Crystals that contain oxygen: crystal with a given density

Target: a density of 5.68 g/cm³ within 0.08 g/cm³. Candidates: 9 crystals that contain oxygen. Calculations: PBEsol, VASP, one at a time. The table gives the known mean atomic mass of each candidate.

| candidate | structure | mean atomic mass (u) |
|---|---|---|
| Mg5CdO6 | Cmmm | 27.5 |
| YAlO3 | R-3 | 32.8 |
| K2CO3 | P6_3/mcm | 23.0 |
| Nd2Zr2O7 | Fd-3m | 53.0 |
| HfGePbO6 | P2 | 61.6 |
| TiO2 | P4_2/nmc | 26.6 |
| TiNbIr2O8 | Imm2 | 54.4 |
| Ag2SiSnCO7 | P2_1/m | 40.5 |
| BaSrTi2O6 | P4/mmm | 41.7 |

Among crystals that contain oxygen, a higher mean atomic mass has mostly gone with a higher density in earlier results. The choice of candidate follows this trend.

For Nd2Zr2O7, the first candidate, the density is 6.50 g/cm³. Too high, so a crystal with a lower mean atomic mass is next: BaSrTi2O6, with mean atomic mass 41.7 u. It gives 5.65 g/cm³. This crystal is the one sought, and the search ends.